Target Young's modulus: 27 GPa, within 4 GPa. Candidates: 14 crystals of space group P1. Calculated one by one, MACE-MPA-0+D3(BJ), MACE 0.3.16.

Below is the volume per atom for every candidate, taken from earlier calculations.

```
candidate	volume per atom (Å³)
Zn2Ag4Si2S7O	19.430
Al5InAs3P3	22.214
AlIn2Se3	28.544
NaLiY2S4	20.633
HfSiGe2N4O2	14.366
ZrSi3Ge2O12	13.450
Hg2GeSnAs3P	25.700
SiGe2PbN4O2	14.492
Na2ZnSnO4	11.624
Y2AlGa2InN6	13.676
SiGe2SnO8	15.536
Ca2Al7GaO14	12.698
InAgTeS	28.647
Mg3ZnSi4As8	22.988
```

Among crystals of space group P1, earlier results link a larger volume per atom to a lower Young's modulus in most cases. The choice follows this. Started with HfSiGe2N4O2. Got 103 GPa. The value is too high. With a larger volume per atom of 25.700 Å³, Hg2GeSnAs3P is next and gives 37 GPa. Linear estimate for volume per atom: 27.417 Å³. AlIn2Se3 is closest among those left, with 28.544 Å³. Value 36 GPa. Over target, so larger volume per atom next. Candidate InAgTeS, volume per atom 28.647 Å³. Result: 29 GPa. This crystal is the one we wanted. Search done after four runs.